## Search over biaxial strain in its plane for a prescribed mean nearest-neighbour distance of SbAsTe2S (single layer)

To identify the biaxial strain in its plane giving a mean nearest-neighbour distance of 2.828 Å (tolerance 0.002 Å) for SbAsTe2S (single layer), we performed PBE calculations in VASP at several settings. Runs are available at 0, +0.8, +1.6 and +3.2 % and at no other settings.

We began at 0 %, which yields 2.819 Å. The value obtained so far is too low. Since stretching a crystal usually moves its atoms apart, the next run was made at +0.8 %, which gives 2.827 Å. As this falls within the tolerance, the search stops, having taken two runs in total.